Among 10 crystals of three elements, we seek one whose mean nearest-neighbour distance is 2.47 Å, to within 0.02 Å. Each candidate is calculated in turn with PBEsol, using the unnamed code.

The known values of the mean atomic mass for the candidates are given in the following table.

```
candidate                  mean atomic mass (u)
InAuS2 (I-42d)                             94.0
CaZrO3 (cubic perovskite)                  35.9
NbWMo2 (F-43m)                            117.2
LiSc2Co (Heusler)                          38.9
Fe2CoRu (P4/mmm)                           67.9
Hf3Ti2Ga3 (P6_3/mcm)                      105.0
LaHfN2 (R-3m)                              86.4
In2CdTe4 (I-4)                            121.8
NiCu2Pt (Cm)                               95.2
AlWC2 (P3m1)                               58.7
```

Among crystals of three elements, a higher mean atomic mass has mostly gone together with a larger mean nearest-neighbour distance in earlier results. We use this tendency to choose among the candidates.

1. For LaHfN2, the first candidate, the mean nearest-neighbour distance is found to be 2.34 Å.
2. Since the value is too low, the next candidate should have a higher mean atomic mass. We choose Hf3Ti2Ga3 (105.0 u), which gives 2.71 Å.
3. From a linear estimate based on the last two results, the target should lie at a mean atomic mass of about 92.9 u. The nearest candidate left is InAuS2 (94.0 u), which gives 2.48 Å.

This crystal is therefore the one sought, and the search ends here.